Choosing the pressure that gives Cd4SeS3 (P3m1) a wanted lattice parameter a

We look for the pressure at which Cd4SeS3 (P3m1) has a lattice parameter a of 4.08 Å. A deviation of up to 0.01 Å is accepted. The calculations use PBE in the unnamed code. The available settings are limited to 0, 2, 4 and 8 GPa.

The first run is at 2 GPa. It gives 4.19 Å. The last value was too high. It is known that pressure usually shortens the lattice parameters. We therefore try 4 GPa. With this setting the result is 4.15 Å. A linear estimate from the last two runs puts the target near 7.5 GPa. The closest setting that can be used is 8 GPa. The run there gives 4.07 Å. This value is close enough to 4.08 Å. The search ends after three runs.

The runs described above are summarized in the next table. Their order is the order in which they were made.

| pressure (GPa) | a (Å) |
|---|---|
| 2 | 4.19 |
| 4 | 4.15 |
| 8 | 4.07 |